From a set of 12 crystals with the half-Heusler structure, a crystal with an electron–phonon coupling constant of 0.266, within 0.010, is to be found by successive r2SCAN calculations with the unnamed code. Below, the candidates are given with the Fermi velocity known from earlier calculations.

```
candidate  mean Fermi velocity (×10⁵ m/s)
MgAuSn                              10.36
InNiSn                               9.97
PtRhSi                               9.30
ZnNiSb                               8.86
AlCuAg                              11.90
MgNiSb                               6.88
MgAgSn                              10.21
CoPtSi                               6.67
InCuAg                              12.08
InNiSb                               7.58
LiInSn                              11.42
InCuSn                              11.64
```

The choice of candidates is guided by earlier results for crystals with the half-Heusler structure, in which those with a higher Fermi velocity mostly show a larger electron–phonon coupling constant.

The first candidate, AlCuAg, yields an electron–phonon coupling constant of 0.517. Since this result is too high, a crystal with a lower Fermi velocity is selected next: InNiSn, with 9.97 ×10⁵ m/s, which gives 0.268. With this value, the target of 0.266 is reached, and this crystal was taken as the answer after two runs.